### Matching a wanted density within a set of crystals that contain selenium

Among 11 crystals that contain selenium, one with a density of 9.742 g/cm³, within 0.200 g/cm³, is sought. Calculations with PBEsol in the unnamed code are run one candidate at a time.

All candidates have a known mean atomic mass. The table gives these values.

| candidate | structure | mean atomic mass (u) |
|---|---|---|
| Ti2MnSe2S2 | C2/m | 53.25 |
| CdCu2SnSe4 | I-42m | 84.26 |
| PdPt3TeSe3 | Pm | 132.02 |
| YCu3Se3 | R-3 | 73.78 |
| TeSe | Cmcm | 103.29 |
| Zn2Cd2Te3Se | C2 | 102.17 |
| Au2HgSiSe4 | I-42m | 117.31 |
| Sn3Se2S | Immm | 91.02 |
| AlPSe2S2 | C2 | 46.67 |
| K2SeS2 | Cmc2_1 | 44.26 |
| Ge2Se3S | P1 | 69.04 |

Earlier results for crystals that contain selenium show a trend. Those with a higher mean atomic mass mostly have a higher density. We use this to guide the choice. The first candidate is K2SeS2. Its density comes out at 2.770 g/cm³. The value falls short of the target. PdPt3TeSe3, whose mean atomic mass is higher at 132.02 u, is calculated next. It gives 9.757 g/cm³. This crystal meets the target. The search took two runs.